The question is at which biaxial strain in the (0001) plane the density of ScInCu2O4 (P-3m1) reaches 5.714 g/cm³, within 0.020 g/cm³. It is answered by r2SCAN calculations in VASP. Runs can be performed at the following settings only: -3, -1.5, 0, +1.5 and +3 %.

A starting run at -1.5 % yields 5.603 g/cm³.

It is known that stretching a crystal usually lowers its density. With the current value too low, the search was therefore moved to -3 %, which gave 5.727 g/cm³.

With this, the target of 5.714 g/cm³ is met within the tolerance, and the search is ended.

Between the runs, interpolation gives about -2.84 % for exactly 5.714 g/cm³.